# Screening crystals that contain germanium for a target minimum direct gap

The question addressed here is which of 17 crystals that contain germanium has a minimum direct gap of 4.483 eV, within 0.200 eV. The minimum direct gap is calculated with PBE in VASP, one candidate at a time.

For all candidates, the mean atomic mass is available beforehand. The values are as follows.

```
candidate             mean atomic mass (u)
Ti3GeO8 (P-4m2)                         29
Y2SiGeO7 (Cm)                           36
Cs2Ge2Br3Cl3 (P-4m2)                    76
TiGeO4 (P6_3mc)                         31
ZrGe3O8 (Cmmm)                          36
Zn4SiGeO8 (I-4)                         35
SiGe5 (Imm2)                            65
GeO2 (I-4m2)                            35
Ag4GeCS6 (Cm)                           59
GeSnSe2 (Cm)                            87
RuGeS (Pmn2_1)                          69
Ge3TeSeS (Cm)                           76
Hf2GeN4 (I-42d)                         69
MgGeN2 (Pna2_1)                         31
Ge2SnS3 (Cm)                            60
SiGeCO6 (P2)                            23
GeC2O6 (C2)                             21
```

The choice is guided by earlier results for crystals that contain germanium, in which those with a higher mean atomic mass mostly have a smaller minimum direct gap.

1. Starting with TiGeO4, the calculation gives a minimum direct gap of 4.256 eV.
2. The result lies below the target. Moving to a lower mean atomic mass, the next candidate is Ti3GeO8, at 29 u, and it gives 2.309 eV.
3. The result for Ti3GeO8 moved away from the target, contrary to the rule of thumb, so the mean atomic mass is evidently not the only factor. The search continues. Since the value is too low, a candidate with a lower mean atomic mass follows, namely GeC2O6 with 21 u. The calculation gives 4.514 eV.

This identifies the crystal sought, after three runs.